To find the share of Zr replaced by Zn that brings the lattice parameter c of Zr (hcp) to 5.205 Å, within a tolerance of 0.040 Å, a sequence of MACE-MPA-0 calculations was run with MACE. In practice this question can only be addressed at 0, 25, 50 and 75 %, since these are the only settings at which runs are possible.

Starting at 50 %, one obtains 4.717 Å.

Being too low, the value calls for a second run to find the direction, and at 0 % this yields 5.189 Å. As this result falls within the tolerance around the target of 5.205 Å, the search stopped at this point.